Here the question is at what pressure the mean nearest-neighbour distance of SrTiO3 (P4mm) comes to 2.0900 Å within 0.0030 Å, and it is answered by MACE-MPA-0 calculations run in MACE. Runs are restricted to 0, 1.5, 3 and 6 GPa.

A value of 2.0755 Å is obtained in the first run, at 0 GPa. At the outermost setting the value already fell short of the target, which leaves settings on one side only. Of these, 1.5 GPa is run next, with a result of 2.0791 Å. A straight line through the last two runs reaches the target at about 6.0 GPa. The nearest available setting is 6 GPa, which gives 2.0958 Å. The linear estimate based on the last two runs is about 4.4 GPa. Running at the nearest available setting, 3 GPa, yields 2.0828 Å. No available setting meets the target. Between the neighbouring settings 3 GPa and 6 GPa the results bracket 2.0900 Å, but both lie outside the tolerance. Linear interpolation gives about 4.7 GPa for the target, and the closest result is that of 6 GPa, at 2.0958 Å.